# Screening crystals that contain antimony for a target transverse speed of sound

The question is which of 10 crystals that contain antimony has a transverse speed of sound of 2.302 km/s, within 0.030 km/s. The transverse speed of sound is calculated for one candidate at a time with MACE-MPA-0+D3(BJ) in MACE 0.3.16. Already known for each candidate is the mean atomic mass, as listed here:

| candidate | structure | mean atomic mass (u) |
|---|---|---|
| La4Pt4Bi3Sb | P-43m | 174 |
| Y2Bi3SbBr2O8 | I4mm | 76 |
| Al3In3Sb2As2P2 | Cm | 73 |
| AlGaIn3Sb5 | R3m | 105 |
| Ga2InSb2As | Cm | 95 |
| KNa5Sb2O8 | P2 | 33 |
| Al6Sb5P | Cm | 67 |
| Zn4Sn4SbP7 | P1 | 67 |
| GaIn3Sb2As2 | P-4m2 | 101 |
| KSbS2 | R-3m | 56 |

Since earlier results for crystals that contain antimony show that a lower transverse speed of sound is mostly found together with a higher mean atomic mass, the candidates were chosen accordingly. The search begins with Al3In3Sb2As2P2. Its transverse speed of sound comes out as 2.383 km/s. Too high a value is obtained, so the search moves to a higher mean atomic mass. Y2Bi3SbBr2O8, at 76 u, gives 2.312 km/s. The result lies within tolerance, so this is the crystal being searched for.